The task is to find the biaxial strain in the (0001) plane at which Si3Ge3N8 (P-6) has a minimum direct gap of 2.769 eV, within 0.040 eV. I use PBE in VASP 6.6.1 for the calculations. Keep in mind that the calculations cover just -2, -1, 0, +1 and +2 %. Values in between were not computed.

Starting at 0 %, I obtain 3.006 eV. I am above the target and do not yet know in which direction to go. At +1 % I get 2.773 eV. Close enough: the search finishes here, after two runs in total.